Searching crystals of two elements for a given density

Which of 8 crystals of two elements has a density of 8.37 g/cm³, within 0.30 g/cm³? The density was calculated for one candidate at a time with optB86b-vdW in VASP 6.6.1. The following table gives the previously known mean atomic mass for every candidate.

| candidate | structure | mean atomic mass (u) |
|---|---|---|
| TlS | I4/mcm | 118 |
| GeSn | C2/m | 96 |
| AuSn | NiAs type | 158 |
| Mn2P | I4/mcm | 47 |
| WO3 | P4/nmm | 58 |
| Al7Ga | P4/mmm | 32 |
| TaN | P-62m | 97 |
| GaGe | zinc blende | 71 |

In earlier results for crystals of two elements, crystals with a higher mean atomic mass have mostly shown a higher density. This observation is used to choose among the candidates.

The search begins with GaGe, which gives 5.00 g/cm³. As the result falls short of the target, the search moves to a higher mean atomic mass. The next candidate, TlS (118 u), yields 7.55 g/cm³. The next candidate is AuSn, selected for its higher mean atomic mass of 158 u, since the previous value was too low. Its result is 11.31 g/cm³. No untried candidate has a mean atomic mass in the range from 118 u to 158 u, which is where the results so far and the guiding rule place the wanted crystal. The search therefore stops here. The nearest value obtained was 7.55 g/cm³, for TlS.